We want the biaxial strain in the (100) plane at which AlGa7As8 (Cm) has a density of 4.96 g/cm³, with a tolerance of 0.02 g/cm³. Each run is a PET-OMAD-S calculation in UPET. The available settings are -2, -1, 0, +1 and +2 %. Values between them cannot be run.

The first run, at 0 %, gives 5.08 g/cm³.

At this point the result is too high. It is known that stretching a crystal usually lowers its density. Applying this, the next setting is +2 %, and the run gives 4.93 g/cm³.

We know the target lies between the results for 0 % and +2 %, so we run at +1 % in between. It gives 5.01 g/cm³.

The search ends without a match. The target of 4.96 g/cm³ lies between the results for the neighbouring settings +1 % and +2 %, but neither result is within the tolerance. The closer of the two is +2 %, with 4.93 g/cm³. A straight line between the two results reaches the target at about +1.6 %.